Selecting one of the films that contain magnesium by its electron affinity

The question was which of 13 films that contain magnesium had an electron affinity of 3.35 eV, within 0.06 eV. The electron affinity was calculated with PBEsol in GPAW, one candidate at a time. Earlier calculations had already given the band gap for every candidate. These values are collected below.

```
candidate,crystal structure,film,band gap (eV)
Mg4ZnO5(100),C2/m,17.2 Å,0.27
SrMg2Bi2(11-20),P-3m1,7.2 Å,0.49
Mg4TeSeS2(11-20),P3m1,10.5 Å,2.27
MgTe3(100),P-42_1m,3.9 Å,0.91
Mg2ZnHg2Te5(010),Cm,6.8 Å,1.48
MgZnO2(110),P4/mmm,6.4 Å,1.19
CaMg2Sb2(0001),P-3m1,7.5 Å,1.46
MgCdTe2(11-20),R3m,4.6 Å,2.40
MgSiN2(11-20),P3m1,4.6 Å,1.56
Mg5ZnO6(100),C2/m,12.7 Å,3.20
Mg3H2Cl4(100),I4/mmm,10.9 Å,4.11
Mg5Zn5Se6O4(11-20),–,"10 Å, O at the surface",1.73
MgAs2O6(100),P4_2/mnm,8.9 Å,1.75
```

Earlier results for films that contain magnesium had shown that those with a larger band gap mostly had a smaller electron affinity, and this guided the choice.

1. For Mg5Zn5Se6O4(11-20), the first candidate, the electron affinity was 3.69 eV.
2. As the value was above the target, Mg4TeSeS2(11-20) was calculated next, having a larger band gap, 2.27 eV. It gave 3.33 eV.

The crystal examined last was accordingly the one being looked for.